Among 9 crystals that contain strontium, the aim is to find one whose band gap is 1.6 eV, within 0.1 eV. Each candidate is calculated in turn with LDA+U using SIESTA. For each candidate, the mean nearest-neighbour distance is already known from earlier calculations:

```
candidate          mean nearest-neighbour distance (Å)
SrTiSnPbO6 (Pmmm)                                 2.13
Sr3TiO5 (I4/mcm)                                  2.12
BaSrCu4O4 (I-4m2)                                 1.96
Sr2ZrTiO6 (I4/m)                                  2.09
Sr2NiPtO6 (P-3m1)                                 2.03
Sr2HfSnO6 (I4/m)                                  2.15
SrCaTiSnO6 (Pmmm)                                 2.11
BaSrHfTiO6 (I-4)                                  2.12
SrCaTiPbO6 (I-4)                                  2.07
```

Among crystals that contain strontium, a larger mean nearest-neighbour distance has mostly gone with a larger band gap in earlier results, and the search uses this as a guide.

1. The first candidate is BaSrHfTiO6, with a band gap of 2.8 eV.
2. Since the value is too high, the search turns to a smaller mean nearest-neighbour distance, choosing Sr2NiPtO6 (2.03 Å). It gives 1.1 eV.
3. By a linear estimate from the last two results, the target lies near a mean nearest-neighbour distance of 2.06 Å. The closest remaining candidate is SrCaTiPbO6 (2.07 Å), which gives 1.6 eV.

That matches the target of 1.6 eV, and the search stops with this crystal.